Search over the strain along [010] under uniaxial stress for Al4Ni3 (C2/m), target volume per atom 13.537 Å³, tolerance 0.005 Å³. Method LDA, program CP2K. Available settings for the runs: -1, -0.5, 0, +0.5 and +1 %. No other values can be run.

At 0 % the first run gives 13.482 Å³. So far the value is too low. The next run uses +0.5 %, chosen because stretching a crystal usually gives it more volume. It gives 13.507 Å³. A linear estimate gives about +1.10 %. Run at +1 %, nearest possible: 13.537 Å³. That meets the target 13.537 Å³ within tolerance. Search stopped after three runs.